Searching crystals that contain indium for a target effective hole mass

Here the question is which of 15 crystals that contain indium gives an effective hole mass of 0.90 mₑ. A deviation of 0.08 mₑ is allowed. The effective hole mass is calculated candidate by candidate, using SCAN in VASP. The crystal structures were relaxed beforehand with PBEsol. The band gap of every candidate is known from earlier calculations. Here they are.

```json
[
  {"candidate": "Sc3InN4 (I4/mmm)", "band gap (eV)": 1.0},
  {"candidate": "Sc2Al2GaInN6 (P1)", "band gap (eV)": 2.5},
  {"candidate": "InCuSn2P4 (I-4)", "band gap (eV)": 0.5},
  {"candidate": "InAlSb2 (Pmn2_1)", "band gap (eV)": 0.6},
  {"candidate": "AlInP2 (Pmn2_1)", "band gap (eV)": 1.9},
  {"candidate": "Sc5InN6 (C2/m)", "band gap (eV)": 1.1},
  {"candidate": "Sc3In2N5 (R-3m)", "band gap (eV)": 1.6},
  {"candidate": "LuGa2InO6 (P-3m1)", "band gap (eV)": 2.4},
  {"candidate": "AlGa3In2N6 (Cm)", "band gap (eV)": 1.3},
  {"candidate": "AlInCdO4 (R3m)", "band gap (eV)": 1.5},
  {"candidate": "ScGaInN3 (P3m1)", "band gap (eV)": 2.1},
  {"candidate": "Ga3InN4 (Pm)", "band gap (eV)": 1.3},
  {"candidate": "Al3InN4 (Pm)", "band gap (eV)": 2.6},
  {"candidate": "Al4InSb5 (Cm)", "band gap (eV)": 1.2},
  {"candidate": "AlGa2InO6 (P-3m1)", "band gap (eV)": 2.7}
]
```

Earlier results for crystals that contain indium show a trend. Those with a larger band gap mostly have a larger effective hole mass. This guides the choice.

The first calculation is for InCuSn2P4. It gives an effective hole mass of 0.11 mₑ. This lies below the target. A larger band gap should help. Al4InSb5 is taken next, with a band gap of 1.2 eV. The result is 0.17 mₑ. The result is below the target. A crystal with a larger band gap is needed. ScGaInN3 has a band gap of 2.1 eV, and it gives 0.65 mₑ. A straight line through the last two results puts the target at a band gap of about 2.6 eV. Among the crystals left, Al3InN4 comes nearest, at 2.6 eV. It gives 0.75 mₑ. The value falls short. So the search moves to a larger band gap. Next is AlGa2InO6, with 2.7 eV. It yields 1.90 mₑ. The search ends here without a match. The results so far and the guiding rule place the wanted band gap between 2.6 eV and 2.7 eV. No untried candidate falls in that range. The closest result came from Al3InN4, with 0.75 mₑ.